For SbAsTe2Se (C2), we search for the pressure that gives a change in volume per atom of −8.0 %, within 0.4 %, using LDA as implemented in CP2K. We compute this quantity only at 1, 2, 3 and 4 GPa.

The search begins at 2 GPa, which yields −6.1 %.
Being too high, this result needs a second run to indicate the direction. At 1 GPa, we obtain −3.4 %.
The straight line through the two most recent points crosses the target at roughly 2.7 GPa. Running at 3 GPa, as close as the settings allow, gives −8.1 %.
We reach the target at 3 GPa, where the calculation gives −8.1 %.